**Selecting among crystals that contain aluminium by band gap**

Which of 14 crystals that contain aluminium reaches a band gap of 1.666 eV, to within 0.100 eV? Candidates are calculated in turn with LAK in VASP. The calculations rest on structures relaxed earlier with PBE.

The table gives the known mean atomic mass of every candidate.

<table>
<tr><th>candidate</th><th>mean atomic mass (u)</th></tr>
<tr><td>AlAs (zinc blende)</td><td>51.0</td></tr>
<tr><td>NbAlO4 (I4_1/a)</td><td>30.6</td></tr>
<tr><td>Al2Ga3As5 (I-4m2)</td><td>63.8</td></tr>
<tr><td>Al3GaIn4N8 (Cm)</td><td>45.1</td></tr>
<tr><td>Zn3AlPt3Pb (Amm2)</td><td>126.9</td></tr>
<tr><td>YAl2Ga4InN8 (Cm)</td><td>40.5</td></tr>
<tr><td>Al5As2N3 (I-4m2)</td><td>32.7</td></tr>
<tr><td>Al3In3Co2CuAu (Pm)</td><td>80.4</td></tr>
<tr><td>ScAlN2 (C2/m)</td><td>25.0</td></tr>
<tr><td>AlGaIn2N4 (Fmm2)</td><td>47.8</td></tr>
<tr><td>AlRu (CsCl type)</td><td>64.0</td></tr>
<tr><td>NbAlCd2S6 (R3)</td><td>53.7</td></tr>
<tr><td>AlInP2 (R3m)</td><td>50.9</td></tr>
<tr><td>AlBSb2 (R3m)</td><td>70.3</td></tr>
</table>

Earlier results for crystals that contain aluminium show that those with a higher mean atomic mass mostly have a smaller band gap, and this guides the choice of candidates. AlBSb2 comes first and gives 0.000 eV. The value is too low, which points to a lower mean atomic mass. The next candidate, NbAlO4 at 30.6 u, gives 3.482 eV. A straight line through the last two results puts the target at a mean atomic mass of about 51.3 u. Of the remaining candidates, AlAs comes nearest with 51.0 u and gives 2.194 eV. From a linear estimate, the target should correspond to a mean atomic mass of about 59.4 u. Next is Al2Ga3As5, whose mean atomic mass of 63.8 u is nearest to that, giving 1.644 eV. With this result the crystal sought is found, and no further candidates are examined.